Goal: the biaxial strain in the (010) plane where SiO2 (C2/c)'s in-plane stress comes to −1.1 GPa, within 0.1 GPa. Calculations are done with MACE-MPA-0 in MACE. The available settings are -1.6, -0.8, +0.8 and +1.6 %, and no others.

The calculation at +0.8 % comes first. It gives 0.7 GPa.

The value so far is too high. We know that more stretching needs more tensile stress. So the next setting is −0.8 %. It gives −0.7 GPa.

A straight line through the last two runs reaches the target at about −1.26 %. The nearest available setting is −1.6 %. It gives −1.4 GPa.

The search ends without a match. −1.1 GPa falls between the results of the neighbouring settings −1.6 % and −0.8 %, but neither is within the tolerance. The closest is −1.6 %, at −1.4 GPa. Interpolating in a straight line gives about −1.26 %.